The bulk modulus of crystals that contain hafnium: a search for a wanted value

Among 14 crystals that contain hafnium, we look for one whose bulk modulus is 161 GPa, to within 6 GPa. Each candidate is calculated separately with PET-OMat-S, using UPET 0.3.1. From earlier calculations, the volume per atom of each candidate is already known. The values are listed below.

| candidate | structure | volume per atom (Å³) |
|---|---|---|
| Hf3WSi8 | Amm2 | 15.8 |
| Hf2TaC3 | Immm | 12.0 |
| HfTiN | Cmmm | 14.0 |
| Hf2TiSi6 | C222 | 15.6 |
| ZrHfAl2Pd2 | P-62m | 17.8 |
| ZrHf5N6 | P2/m | 11.7 |
| Zr2Hf3TiN6 | P2/m | 11.5 |
| NaLi2HfCuSe4 | P-42m | 26.5 |
| Hf6TaSi7 | C2/m | 18.9 |
| HfTi2Nb2C2N3 | Imm2 | 10.9 |
| HfTi2WSi4 | Pm | 15.2 |
| HfPd5 | F-43m | 16.5 |
| HfTi2NbO8 | Cmm2 | 11.6 |
| HfTiN | Pmn2_1 | 14.0 |

For crystals that contain hafnium, earlier results suggest a simple trend: the volume per atom and the bulk modulus tend to move in opposite directions, so a larger volume per atom mostly means a lower bulk modulus. We let this trend guide the search. We start the search with Hf6TaSi7 and obtain 119 GPa. Since the value is too low, the next candidate should have a smaller volume per atom. We take HfPd5, with 16.5 Å³, which gives 164 GPa. This crystal is the one we were looking for, so the search ends here.